For Cu7Ir (P4/mmm), the shear strain between [100] and [001] was varied to bring the mean nearest-neighbour distance to 2.46 Å, within 0.01 Å. Each run was a PBEsol calculation in VASP 6.6.1. For this question, the available settings were 0, +1.8, +3.6 and +5.4 %, and each run used one of these values.

A first run was made at 0 %. It gave 2.53 Å. The value from the first run was too high, and that run had been made at one end of the range of settings. This left only settings on one side, and of these +1.8 % was run next, giving 2.51 Å. From a straight line through the two most recent runs, the target lay at about +6.3 %. The next run was made at +5.4 %, the nearest available setting, and gave 2.46 Å. This result was close enough to the target of 2.46 Å, and the search was stopped after three runs.

Every calculation mentioned so far is shown in the table below, listed in the order in which it was run.

| strain (%) | mean nearest-neighbour distance (Å) |
|---|---|
| 0 | 2.53 |
| 1.8 | 2.51 |
| 5.4 | 2.46 |